At which pressure does the band gap of AlBN2 (C2/m) come to 3.16 eV, within 0.02 eV? To answer this, r2SCAN+rVV10 calculations are run in VASP at several settings. The crystal structures used here were relaxed beforehand with rev-vdW-DF2. No run can be made at settings other than 0, 1.5, 3 and 4.5 GPa.

A first run is made at 0 GPa. It gives 3.42 eV.

Because the first run was made at an extreme setting and came out too high, every remaining choice lies on one side of it. The workflow therefore moves to 3 GPa, and this run returns 3.16 eV.

That is close enough to the target of 3.16 eV, and the search stops after two runs.